Among 11 crystals of three elements, one with a volume per atom of 23.45 Å³ (tolerance 0.60 Å³) is sought. Each candidate is calculated separately, PBEsol in VASP 6.6.1. Candidates with their known mean atomic mass:

| candidate | structure | mean atomic mass (u) |
|---|---|---|
| Mg2CdS3 | Cmc2_1 | 42.9 |
| MgPbO3 | R3c | 55.9 |
| GeSn4C | Imm2 | 93.2 |
| Co2IN | P-4m2 | 64.7 |
| Zr5C2O3 | R-3m | 52.8 |
| Li4SnO4 | P-1 | 23.4 |
| GaInSe2 | Pmn2_1 | 85.6 |
| AuSnBi | P3m1 | 174.9 |
| SmBiTe | P4/nmm | 162.3 |
| B7As2N5 | I-4m2 | 21.1 |
| TiTaC | P-3m1 | 80.3 |

In earlier results for crystals of three elements, mean atomic mass and volume per atom mostly rise together: a higher mean atomic mass goes with a larger volume per atom. The next candidate is chosen on that basis.

First candidate: Zr5C2O3, volume per atom 12.19 Å³. Too low. GeSn4C, whose mean atomic mass is 93.2 u, is higher in mean atomic mass and gives 25.68 Å³. From the last two results on a straight line, the target lies at about 86.5 u in mean atomic mass. The run on GaInSe2 (85.6 u) gives 23.72 Å³. This crystal meets the target within the tolerance. The search stops here.